At which biaxial strain in the (001) plane does the volume per atom of LaS (rock salt) come to 25.0 Å³, within 0.1 Å³? This is determined from PBE calculations carried out in VASP 6.6.1. The set of settings at which runs are possible is limited to -2.4, -1.6, -0.8 and 0 %.

A first calculation at 0 % gives 25.4 Å³.

The current value is too high. It is known that stretching a crystal usually gives it more volume. The search therefore moves to −0.8 %, which yields 25.0 Å³. Since this is within the tolerance, the search terminates here, having required two runs.